Locating the strain along [110] under uniaxial stress at which RuO2 (rutile) attains a prescribed mean nearest-neighbour distance

The question here is at which strain along [110] under uniaxial stress the mean nearest-neighbour distance of RuO2 (rutile) reaches 1.9368 Å, within 0.0005 Å, and calculations with PBEsol in the unnamed code are used to answer it. The calculations, however, can be carried out only at the settings -0.5, 0, +0.5 and +1 %, and the answer must therefore be sought among these values.

At 0 %, the starting point, the result is 1.9332 Å. It is known that stretching a crystal usually moves its atoms apart. With the current value too low, this fixes the side on which the search must continue, and the run with +0.5 % returned 1.9366 Å. The result falls within the tolerance of the target, and the search is complete after two runs.